The question was at which strain along [100] under uniaxial stress the volume per atom of Be3B2O6 (P4_2/mnm) reaches 6.83 Å³, to within 0.01 Å³. I've tried to answer it with PBEsol calculations in VASP 6.6.1. Bear in mind that the only settings available for runs are -3, -2, -1 and 0 %.

The first run, at 0 %, gave 6.91 Å³.

So far the value had come out too high. As stretching a crystal usually gives it more volume, the sensible next step was -1 %, and that run gave 6.89 Å³.

That step went the right way but not far enough, so I went further, to -2 %, which gave 6.86 Å³.

A straight line through the last two runs reaches the target at about -3.0 %. The nearest available setting is -3 %, which gave 6.83 Å³.

That falls within the tolerance, so no further runs were needed.

All the runs are set out below in chronological order.

```
strain (%)  volume per atom (Å³)
0                           6.91
-1                          6.89
-2                          6.86
-3                          6.83
```